**Finding the share of P replaced by Sb that gives Nb2Cd3P4 (P-43m) a desired lattice parameter a**

We ask at which share of P replaced by Sb the lattice parameter a of Nb2Cd3P4 (P-43m) reaches 6.25 Å, within 0.03 Å, and answer this with r2SCAN calculations in VASP. Runs are available at 0, 25, 50, 75 and 100 % and at no other settings.

Our first calculation was done at 50 %. It yields 6.10 Å. That falls short of the target. To find out which way the setting should move, we ran a second calculation at 25 %, which gives 5.97 Å.

From a straight line through the last pair of results, the target should be reached near 79 %. The nearest setting available to us is 75 %, and it yields 6.24 Å. This is within the tolerance of the target value, so the search ends here after three runs.

We list the complete sequence of runs below, from first to last.

```
share replaced (%)  a (Å)
50                   6.10
25                   5.97
75                   6.24
```